**Which of the point defects in crystals that contain chromium meets a target gap between filled and empty levels**

Which of 9 point defects in crystals that contain chromium has a gap between filled and empty levels of 0.245 eV, within 0.020 eV? The gap between filled and empty levels is calculated with PBEsol in Quantum ESPRESSO 7.5, one candidate at a time.

For every candidate, earlier calculations provide the distance to the site's neighbours, listed below.

```
candidate  crystal structure                                            defect  mean distance to neighbours (Å)
CrBO3                   R-3c                         N-doped, cell of 40 atoms                           1.4619
CrF3                    R-3c                        Co-doped, cell of 32 atoms                           1.8702
CrAsBr                   R3m                                            25% Si                           2.4081
ZrCrO3                  Pnma                                           8.33% N                           2.0354
NaCrO2                  R-3m                         F-doped, cell of 28 atoms                           2.2371
Li2CrF6             P4_2/mnm                        Fe-doped, cell of 36 atoms                           1.8702
CrF2                  P2_1/c  12.5% O, −1.2% biaxial strain in the (100) plane                           1.9037
KCr2TlF6               Fm-3m                        Pb-doped, cell of 40 atoms                           2.7942
MgCr2O4             I4_1/amd                        Zn-doped, cell of 28 atoms                           1.9534
```

Earlier results for point defects in crystals that contain chromium show that those with a larger distance to the site's neighbours mostly have a smaller gap between filled and empty levels, which helps guide the choice. For the first candidate, CrAsBr with 25% Si, the calculated gap between filled and empty levels is 0.000 eV. Since the value falls short, we turn to F-doped NaCrO2, with a smaller distance to the site's neighbours of 2.2371 Å. The result is 0.245 eV. This is the crystal we were looking for, found after two runs.